**Tuning the ionisation energy of SnS2 (CdI2 type) by number of layers**

For SnS2 (CdI2 type), I need the number of layers that brings the ionisation energy to 6.79 eV, within 0.01 eV. The runs use LDA in Quantum ESPRESSO. All structures had been relaxed with PBE+D3(BJ) first. Only 1, 2, 3 and 4 layers can be computed, so I stay with those.

At 3 layers the result is 6.84 eV.

The value is too high, and one run gives no direction. Second run at 2 layers: 6.89 eV.

Wrong direction. I go to the other side, 4 layers. It gives 6.79 eV.

That meets the target of 6.79 eV, and I end the search.